Searching crystals of space group I-4m2 for a target maximum zone-centre phonon frequency without LO shift

Our goal is a maximum zone-centre phonon frequency without LO shift of 525.8 cm⁻¹, within 30.0 cm⁻¹, among 14 crystals of space group I-4m2. We run PBEsol in VASP 6.6.1 on one candidate at a time.

From earlier calculations we already know the bulk modulus of every candidate. The values are collected here:

| candidate | bulk modulus (GPa) |
|---|---|
| GaB2PN2 | 214.40 |
| ZrGeO4 | 180.08 |
| MgZn2Se3 | 58.54 |
| HfBN2Cl | 151.89 |
| Mg3Te2S | 41.90 |
| Al3Ga2As4P | 74.13 |
| Mg3Te2Se | 39.88 |
| Al2GaAsP2 | 80.89 |
| AlIn2SbP2 | 62.39 |
| Zn3TeS2 | 66.95 |
| Ga3Sb2As | 55.91 |
| GaIn2As2P | 62.64 |
| Al5Sb2P3 | 70.92 |
| Hg5SeS4 | 58.17 |

Within crystals of space group I-4m2, earlier results link the two properties. Crystals with a higher bulk modulus mostly have a higher maximum zone-centre phonon frequency without LO shift, and we pick the next candidate with this in mind.

We start with MgZn2Se3, which gives 320.3 cm⁻¹. The value is below the target, so we go to a higher bulk modulus. Al3Ga2As4P, with 74.13 GPa, gives 422.6 cm⁻¹. From a straight line through the last two results, the target should sit at a bulk modulus of about 89.86 GPa. Al2GaAsP2, with 80.89 GPa, is the nearest remaining candidate and gives 437.3 cm⁻¹. We are below the target. The next crystal, HfBN2Cl, has a higher bulk modulus (151.89 GPa) and gives 1647.8 cm⁻¹. The search stops here with no hit. Judging from the results and the selection rule, the bulk modulus of the wanted crystal should lie between 80.89 GPa and 151.89 GPa, and no candidate left on the list has a bulk modulus in that window. For reference, the nearest value came from Al2GaAsP2: 437.3 cm⁻¹.